**Identification of a crystal of prescribed volume per atom among crystals of space group Pn-3m**

For 12 crystals of space group Pn-3m, the volume per atom is computed one by one with r2SCAN using VASP 6.6.1, until a value of 24.3 Å³ within 0.7 Å³ is found.

Known values of the mean atomic mass are given for all candidates in the following table.

```
candidate  mean atomic mass (u)
SiO2                         20
SnSb2                       121
WS2                          83
Cu2O                         48
Si2B                         22
Pb2O                        143
Al2Ru                        52
Ag2O                         77
Zr2O                         66
Au2S                        142
TaSi2                        79
MnPt2                       148
```

The choice is guided by earlier results for crystals of space group Pn-3m, in which the volume per atom is mostly larger where the mean atomic mass is higher.

The first crystal calculated is Si2B, with a volume per atom of 15.6 Å³. Too low a value calls for a higher mean atomic mass, and Zr2O, with 66 u, is calculated next, yielding 19.0 Å³. A straight line through the last two results puts the target at a mean atomic mass of about 135 u. Of the remaining candidates, Au2S comes nearest (142 u) and gives 24.5 Å³. The search is ended here, since this crystal is the one sought. It was found after three runs.